### Screening crystals that contain boron by formation energy

The task: find, among 15 crystals that contain boron, a crystal whose formation energy equals -0.9738 eV/atom to within 0.0700 eV/atom. LDA calculations in SIESTA 5.4.2 handle one candidate at a time. For each candidate, the table gives the mean nearest-neighbour distance known from earlier calculations.

| candidate | structure | mean nearest-neighbour distance (Å) |
|---|---|---|
| GaBN2 | P3m1 | 1.65 |
| AlBAsN | P3m1 | 2.07 |
| AgGeB | P6_3/mmc | 2.31 |
| InB5As6 | Amm2 | 2.00 |
| ScBN2 | P4/mmm | 2.07 |
| ScBN2 | R3m | 1.69 |
| Al3GaB2N6 | Cm | 1.64 |
| BaIr2B2 | I4/mmm | 2.36 |
| Ta2WB6 | R-3m | 1.96 |
| B3AsPN | P3m1 | 1.80 |
| InB3N4 | C2/m | 1.53 |
| Ga5BAs6 | P3m1 | 2.35 |
| B2PN | P3m1 | 1.68 |
| B2AsN | P3m1 | 1.71 |
| B2SbN | P3m1 | 1.78 |

For crystals that contain boron, earlier results link a larger mean nearest-neighbour distance mostly to a higher formation energy. We pick candidates with this in mind.

First we compute BaIr2B2 and find a formation energy of -0.5619 eV/atom.

Too high, so we turn to a smaller mean nearest-neighbour distance and pick AlBAsN (2.07 Å). The result is -0.5330 eV/atom.

With AlBAsN, the value moves the wrong way, which shows that the mean nearest-neighbour distance is not the only factor. We keep searching. Since the value is too high, we choose B3AsPN, with a smaller mean nearest-neighbour distance of 1.80 Å, and obtain -0.2339 eV/atom.

This result for B3AsPN departs from the target despite its mean nearest-neighbour distance, so the rule of thumb has limits. The search goes on. We need a smaller mean nearest-neighbour distance and take InB3N4, with 1.53 Å. It returns -1.0152 eV/atom.

That matches the target -0.9738 eV/atom within the tolerance, and the search stops at this crystal after four runs.